On the pressure at which TiGeO4 (F-43m) attains a set mean nearest-neighbour distance

For TiGeO4 (F-43m), the pressure is varied until the mean nearest-neighbour distance equals 1.721 Å within 0.002 Å. All runs use MACE-MPA-0+D3(BJ) in MACE. The available settings are limited to 0, 1.5, 3, 4.5 and 6 GPa.

A first run at 0 GPa gives 1.754 Å. So far the result is too high. It is known that pressure usually brings the atoms closer together. The next setting was therefore 3 GPa, which gave 1.736 Å. A straight line through the last two runs reaches the target at about 5.5 GPa. The nearest available setting, 6 GPa, gives 1.721 Å. This is close enough to the target. The search was completed in three runs.